# Finding the biaxial strain in the (001) plane at which Al2Pt (antifluorite) reaches a target density

The density of Al2Pt (antifluorite) depends on the biaxial strain in the (001) plane. Using MACE-MPA-0 in MACE, we search for the setting that brings it to 7.97 g/cm³, within 0.01 g/cm³. Only the settings -1, 0, +1 and +2 % can be used in the calculations.

A first calculation is made at 0 %. The result is 7.92 g/cm³.

It is known that stretching a crystal usually lowers its density. With the present value too low, the search therefore continues with -1 %, and the result is 7.97 g/cm³. The result falls within the tolerance, and the search stops after two runs.